Which pressure brings the volume per atom of Cu (hcp) to a set value

The question is which pressure gives Cu (hcp) a volume per atom of 11.26 Å³, to within 0.03 Å³, and it is answered by PBEsol calculations in GPAW 26.7.0. Here the available settings are 0, 3, 6 and 9 GPa, and results exist for no others.

The search opens with a run at 9 GPa, which gives 10.92 Å³. The result up to now is too low. It is known that pressure lowers the volume per atom, so the setting should be changed in that sense, and we therefore try 6 GPa, obtaining 11.09 Å³.

The linear estimate from the last two runs is about 3.0 GPa, so the next run is at the nearest available setting, 3 GPa. It gives 11.27 Å³. Since this lies within the tolerance of the target value, we stop here, having made three runs in total.

Taken together, the runs described so far are these, listed in the order in which they were performed:

| pressure (GPa) | volume per atom (Å³) |
|---|---|
| 9 | 10.92 |
| 6 | 11.09 |
| 3 | 11.27 |